**Control of the mean nearest-neighbour distance of Si6Ge7Sn (R3) by the biaxial strain in the (0001) plane**

At which biaxial strain in the (0001) plane does the mean nearest-neighbour distance of Si6Ge7Sn (R3) reach 2.424 Å, within 0.002 Å? PBEsol calculations in GPAW 26.7.0 answer this. Calculations are available only at the following settings: -1.6, -0.8, 0, +0.8 and +1.6 %.

The run at 0 % comes first and gives 2.416 Å. It is known that stretching a crystal usually moves its atoms apart. As the value is too low, the search moves to +0.8 % and obtains 2.424 Å. With 2.424 Å at +0.8 %, the target of 2.424 Å is met after two runs.